The task is to find the pressure at which the mean nearest-neighbour distance of Fe2BiP (P-6m2) reaches 2.3778 Å, within 0.0020 Å. We answer it with PBE calculations in GPAW. Calculations are available only at 0, 2.5, 5 and 7.5 GPa, so the answer has to be chosen from among these settings.

A first calculation at 0 GPa yields 2.4189 Å. As the value we have is too high, we use the fact that pressure usually brings the atoms closer together to decide where to go next. This points to 2.5 GPa, for which the calculation gives 2.4020 Å.

On a straight line through the last two points, the target lies at about 6.1 GPa. The closest setting we can use is 5 GPa, and there the result is 2.3885 Å. Taking the last two runs as points on a straight line puts the target at roughly 7.0 GPa. Running at 7.5 GPa, as near to that as the settings allow, gives 2.3767 Å. Since this lies within the tolerance of the target value, we stop here, having made four runs in total.